It is to be found which of 14 crystals of space group P2_1 reaches a mean nearest-neighbour distance of 2.5368 Å to within 0.0300 Å. For this, PBEsol calculations in the unnamed plane-wave code are run on one candidate at a time. Known values of the mean atomic mass are available for every candidate, as listed here.

```json
[
  {"candidate": "NbVO4", "mean atomic mass (u)": 35},
  {"candidate": "SiGeO4", "mean atomic mass (u)": 27},
  {"candidate": "PdMoGe2", "mean atomic mass (u)": 87},
  {"candidate": "Fe2SiGe", "mean atomic mass (u)": 53},
  {"candidate": "PdMoSi2", "mean atomic mass (u)": 65},
  {"candidate": "FeMoSi2", "mean atomic mass (u)": 52},
  {"candidate": "CoRuSi2", "mean atomic mass (u)": 54},
  {"candidate": "Ni2SiGe", "mean atomic mass (u)": 55},
  {"candidate": "HfSi2GeO8", "mean atomic mass (u)": 36},
  {"candidate": "NiPdSiGe", "mean atomic mass (u)": 66},
  {"candidate": "NbMnSi2", "mean atomic mass (u)": 51},
  {"candidate": "CoNiSiGe", "mean atomic mass (u)": 55},
  {"candidate": "PdRuSi2", "mean atomic mass (u)": 66},
  {"candidate": "YTaO4", "mean atomic mass (u)": 56}
]
```

In choosing candidates, use is made of earlier results for crystals of space group P2_1, in which a larger mean nearest-neighbour distance was mostly found where the mean atomic mass was higher.

A first calculation was made for NiPdSiGe, giving 2.3640 Å. To bring the result up, a candidate with a higher mean atomic mass is needed. The next calculation is for PdMoGe2, with a mean atomic mass of 87 u, and gives 2.5269 Å. This crystal is therefore taken to be the one sought, and the search is concluded after two runs.